Target: a density of 6.868 g/cm³ for TaNbP4 (Cm), within 0.009 g/cm³. Calculations with WC in SIESTA 5.4.2 search over strain along [100] under uniaxial stress. The search is limited to runs at 0, +1.2, +2.4 and +3.6 %.

Run one: 0 %, with 6.990 g/cm³. The value so far is too high. Since stretching a crystal usually lowers its density, the next run uses +2.4 %, which gives 6.896 g/cm³. A linear estimate from the last two runs puts the target near +3.1 %. The closest setting, +3.6 %, yields 6.852 g/cm³. No setting meets the target of 6.868 g/cm³. It lies between the results of the neighbouring settings +2.4 % and +3.6 %, but neither is within tolerance. The closest is +3.6 %, at 6.852 g/cm³. A straight line between the two results reaches the target at about +3.2 %.